**Matching a required bulk modulus within a set of crystals that contain nitrogen**

Calculations with PET-OMAD-S+D3(BJ) in UPET are used to find, among 9 crystals that contain nitrogen, one whose bulk modulus equals 217.2 GPa within 3.0 GPa. One candidate is calculated at a time.

Values of formation energy from earlier calculations are available for all candidates and are shown here.

```
candidate    structure  formation energy (eV/atom)
ScInN2            R-3m                       −1.06
YGaN2           Pmc2_1                       −1.11
Sc2AlInN4           Cm                       −1.38
Mg3Zn3Al4N8         C2                       −0.85
ScAlN2          P4/mmm                       −1.69
AlGaInN3          P3m1                       −0.68
Sc3Ga2N5          C2/m                       −1.42
YSc3InN5            Cm                       −1.69
Y2Al2In3N7         R3m                       −0.83
```

The search draws on a tendency seen in earlier results for crystals that contain nitrogen, where those with a higher formation energy mostly have a lower bulk modulus.

1. Calculated first, ScInN2 has a bulk modulus of 201.6 GPa.
2. Since the result is below target, Sc2AlInN4 is chosen for its lower formation energy of −1.38 eV/atom. It gives 203.8 GPa.
3. This result is too low. A crystal with a lower formation energy is therefore next. This is Sc3Ga2N5, with a formation energy of −1.42 eV/atom. It gives 219.3 GPa.

As the result falls within the tolerance, this crystal is the one the search was for.